At which thickness of a film with (11-20) faces does the mean nearest-neighbour distance of NiPt (R-3m) reach 2.5176 Å, within 0.0020 Å? Answered by PBEsol calculations in VASP 6.6.1. Choice of setting is restricted to 5.4, 6.7, 8 and 9.4 Å.

Run 1, at 5.4 Å, gives 2.4927 Å. Since the first run already sat at an end of the range and came out too low, the search can only move the other way. 6.7 Å gives 2.5061 Å. Right direction, not far enough. Next 8 Å: 2.5184 Å. That meets the target of 2.5176 Å within tolerance after three runs. Search complete.